Among 12 crystals of space group Fm-3m that contain gold, I looked for one with a mean nearest-neighbour distance of 2.850 Å, within 0.020 Å, calculating one at a time with PBEsol in VASP 6.6.1.

Below is the mean atomic mass of each candidate, which was known beforehand.

| candidate | mean atomic mass (u) |
|---|---|
| Zn3Au | 98.3 |
| Au3Bi | 200.0 |
| Cu6AuPt | 96.7 |
| Au3Pb | 199.5 |
| K2AuBiI6 | 124.6 |
| Au7W | 195.3 |
| CdAu3 | 175.8 |
| Ni7Au | 76.0 |
| Cs2GaAuCl6 | 74.5 |
| Cs2CoAuF6 | 63.6 |
| K2InAuCl6 | 60.3 |
| Au3Sn | 177.4 |

The guide here was a trend from earlier results for crystals of space group Fm-3m that contain gold, in which a higher mean atomic mass mostly comes with a larger mean nearest-neighbour distance.

1. Cs2CoAuF6 came first and gave 2.171 Å.
2. With the result too low, Au3Bi came next because of its higher mean atomic mass (200.0 u). It gave 2.959 Å.
3. Drawing a straight line through the last two points suggests a mean atomic mass of roughly 181.1 u. The closest remaining candidate is Au3Sn, at 177.4 u, which gave 2.897 Å.
4. Going by a straight line through the last two results, a mean atomic mass of about 160.3 u should hit the target. That made CdAu3, with 175.8 u, the next choice, and it gave 2.840 Å.

That puts it within the tolerance, so I stopped the search with this crystal.